# Tuning the mean nearest-neighbour distance of LaFe2BiO6 (R3) by biaxial strain in the (11-20) plane

The aim here is to find the biaxial strain in the (11-20) plane at which the mean nearest-neighbour distance of LaFe2BiO6 (R3) reaches 2.0277 Å, within 0.0020 Å. The calculations use PBE in VASP 6.6.1. Only the settings -4.5, -3, -1.5 and 0 % were available for the calculations.

We start at −3 %, which gives 2.0329 Å.

The value so far is too high. Since stretching a crystal usually moves its atoms apart, the next setting should lie on the side that corrects this, so we try −4.5 %, which gives 2.0233 Å. The search ends without a match. The target of 2.0277 Å falls between the results for the neighbouring settings −4.5 % and −3 %, but both miss it by more than the tolerance. Of the two, −4.5 % comes closest with 2.0233 Å, and a straight line between them meets the target at about −3.8 %.